Among 11 crystals of space group Cm, we seek one whose Young's modulus equals 303.0 GPa within 9.0 GPa, evaluating the candidates one after another with MACE-MPA-0 in MACE 0.3.16. For each candidate, the mean nearest-neighbour distance has already been calculated, and these values are collected in the following table.

| candidate | mean nearest-neighbour distance (Å) |
|---|---|
| FeCoNi2B4 | 1.95 |
| Zr3Hf3N4O6 | 2.09 |
| GaIn4Sb2As3 | 2.67 |
| Ga2In6SbAsP6 | 2.52 |
| Al4AsP3 | 2.38 |
| ZnCdSn2O6 | 2.05 |
| TaNb2CoRu8 | 2.71 |
| Ga2In4As3P3 | 2.53 |
| Si4Ge3Sn2C | 2.29 |
| Cs4TeSe5 | 2.96 |
| Ga3InBi4 | 2.79 |

For crystals of space group Cm, earlier results indicate that the Young's modulus is mostly lower where the mean nearest-neighbour distance is larger, and the search made use of this. The first candidate is Ga2In6SbAsP6, whose Young's modulus comes out as 71.8 GPa. Since the result lies below the target, we turn to a crystal with a smaller mean nearest-neighbour distance, namely FeCoNi2B4 (1.95 Å), which yields 307.5 GPa. That places it within the tolerance, and the search concludes after two runs.